# Finding the share of O replaced by Se at which CaO (rock salt) reaches a target shear modulus

To locate the share of O replaced by Se at which CaO (rock salt) attains a shear modulus of 77.33 GPa within 2.00 GPa, we performed PET-OMAD-S calculations in UPET at several settings. Runs are available at 0, 25, 75 and 100 % and at no other setting.

A first calculation at 100 % gives a value of 32.33 GPa. With the first run placed at the outermost setting and its result below the target, every remaining candidate lies on one side. The next step is 25 %, and it gives 58.06 GPa.

The last step went in the right direction but not far enough, so we continue further to 0 %, which gives 76.16 GPa. The result therefore agrees with the target of 77.33 GPa within the tolerance, and no further runs are needed.